Screening crystals that contain titanium by elastic constant C13

Which of 12 crystals that contain titanium has an elastic constant C13 of 148.11 GPa, within 5.00 GPa? The elastic constant C13 is calculated with MACE-MPA-0+D3(BJ) in MACE for one candidate at a time. Previous calculations provide the mean nearest-neighbour distance for all candidates.

```
candidate      structure  mean nearest-neighbour distance (Å)
ZrTiSe2S2           P3m1                               2.5311
Hf4Ti2SiGeO16      P-4m2                               1.8115
TiSiC2            P6_3mc                               1.9144
TiSn2Se3S3          P3m1                               2.5706
TiSn3Se5S3          P3m1                               2.6078
NaLaTi2O6         P4/mmm                               2.0871
TiSn4S10           P-3m1                               2.5450
TiSnSeS3            P3m1                               2.5180
TiO2              P3_121                               1.8252
Ca2TiSnO6         P4/mmm                               2.1155
Ti2AlCuO6             R3                               1.9059
Sr2HfTiO6         P4/mmm                               2.1405
```

Since earlier results for crystals that contain titanium mostly pair a larger mean nearest-neighbour distance with a lower elastic constant C13, the candidates are chosen accordingly. First, TiSiC2 is calculated. Its elastic constant C13 comes out as 108.06 GPa. The result is too low. The next candidate therefore has a smaller mean nearest-neighbour distance: Hf4Ti2SiGeO16, at 1.8115 Å, which gives 144.97 GPa. It is thus the crystal that was looked for.